Cu5AgI6 (Pm): finding the right strain along [010] under uniaxial stress for a target volume per atom

Goal for Cu5AgI6 (Pm): find the strain along [010] under uniaxial stress at which its volume per atom reaches 30.696 Å³, within 0.010 Å³. We calculate this with GFN1-xTB in tblite. The available settings are limited to -0.75, 0, +0.75 and +1.5 %, and the answer must be sought among these.

Run 1 at 0 % gives 30.636 Å³. With the value too low and knowing that stretching a crystal usually gives it more volume, we step over to +1.5 %. That run gives 30.766 Å³. From a straight line through the two latest results, the target should be near +0.69 %. At +0.75 %, the closest option, the result is 30.702 Å³. Good enough. At +0.75 % the result is 30.702 Å³, so we stop here after three runs.